## Searching crystals that contain calcium for a target band gap

The question here is which of 9 crystals that contain calcium has a band gap of 0.96 eV, within 0.10 eV, with the band gap calculated for one candidate at a time at the PBE level in VASP 6.6.1. As a starting point, the mean nearest-neighbour distance of every candidate is available from earlier calculations, and these values are given in the following table.

| candidate | structure | mean nearest-neighbour distance (Å) |
|---|---|---|
| SrCaMg4 | P6_3mc | 3.32 |
| CaZn6O7 | Imm2 | 2.02 |
| BaCaZr2O6 | I-42m | 2.22 |
| Ca2CuS3 | P-6 | 2.40 |
| Ca4Sb2O | I4/mmm | 2.70 |
| CaLa | P4/mmm | 3.71 |
| CaLi4B2O6 | Pnnm | 1.64 |
| Sr2CaZr2O7 | I4mm | 2.18 |
| CaZnCd2O4 | P1 | 2.11 |

Since earlier results for crystals that contain calcium show that those with a larger mean nearest-neighbour distance mostly have a smaller band gap, the mean nearest-neighbour distance of each candidate offered a guide to where its band gap would lie.

The first calculation, for BaCaZr2O6, returns 3.66 eV. The value lies above the target, which points to a candidate whose mean nearest-neighbour distance is larger. For Ca4Sb2O, with 2.70 Å, the result is 0.91 eV. The crystal thus satisfies the requirement, and the search concluded after two runs.